Among 12 crystals of space group P3m1, one is sought whose minimum direct gap equals 1.46 eV within 0.09 eV. The candidates are calculated one after the other with MGGAC in VASP. Before these calculations, the structures were relaxed with r2SCAN.

Already known for all candidates is the mean atomic mass, listed in the table below.

| candidate | mean atomic mass (u) |
|---|---|
| MgCd2Se3 | 81.0 |
| GaAgSe2 | 83.9 |
| GaAgO2 | 52.4 |
| Cd3Te2S | 104.1 |
| GaAl3N4 | 25.8 |
| Y2AlInN4 | 47.0 |
| ScAl3N4 | 22.7 |
| Al5InP6 | 36.3 |
| Al5InAs6 | 58.3 |
| Al3InN4 | 31.5 |
| Al5InN6 | 27.8 |
| Sc2AlInN4 | 36.0 |

The choice is guided by earlier results for crystals of space group P3m1: where the mean atomic mass is higher, the minimum direct gap mostly takes a smaller value. For Sc2AlInN4, the first candidate, the calculation gives 2.34 eV. The result lies above the target. The next choice is therefore Al5InAs6, whose mean atomic mass of 58.3 u is higher. Its result is 2.31 eV. The value is too high. Taking GaAgSe2 next, whose mean atomic mass is 83.9 u and thus higher, gives 1.33 eV. The last two results suggest, by a linear estimate, a mean atomic mass of about 80.5 u. MgCd2Se3 is closest among those left, at 81.0 u. It yields 2.22 eV. Since the required mean atomic mass should lie between 81.0 u and 83.9 u, as the results and the guiding rule indicate, and since no untried candidate has a mean atomic mass in that interval, the search closes without a result. The closest value found was GaAgSe2's, 1.33 eV.